Tuning the volume per atom of Hf6C5 (C2/m) through the biaxial strain in the (001) plane

To find the biaxial strain in the (001) plane at which Hf6C5 (C2/m) has a volume per atom of 13.663 Å³, within 0.020 Å³, a series of PBEsol calculations was run in VASP. Only the settings 0, +0.8, +1.6 and +2.4 % were available for the runs.

The first run, at 0 %, gives 13.336 Å³.

At this point the result is too low. It is known that stretching a crystal usually gives it more volume. This points the search toward +1.6 %, where the value is 13.653 Å³. The result lies within the tolerance, and the search is complete after two runs.